At which biaxial strain in the (001) plane does the band gap of In2SiGeO7 (Cm) come to 4.025 eV? The tolerance is 0.010 eV. Runs are done with HSE06@PBE in GPAW. Structures come from an earlier relaxation with PBEsol. Calculations can be done for 0, +0.8, +1.6 and +2.4 % and for no other settings.

The search starts at 0 %, which gives 4.240 eV. An extreme setting was used for the first run. The value it gave was too high. The search can only move one way from there. +1.6 % came next. It gave 4.105 eV. The last two points on a straight line give about +2.55 % for the target. The run goes to +2.4 %, the nearest option, and gives 4.022 eV. This is within the tolerance. The search ends here.